For BN (wurtzite), the biaxial strain in the (0001) plane was sought at which the volume per atom equalled 6.08 Å³ to within 0.02 Å³. All runs used PBE in the unnamed code. The calculations could be set up at 0, +1, +2 and +3 % and at no other settings.

The starting point was 0 %. The result was 5.97 Å³. Because stretching a crystal usually gives it more volume, and because the value so far was too low, the search continued with +2 %. This run gave 6.20 Å³. A straight-line estimate through the last two results gave roughly +1.0 %. Rounded to the nearest available setting, +1 %, this yielded 6.08 Å³. This satisfied the target value, 6.08 Å³, within the tolerance. The search was stopped after three runs.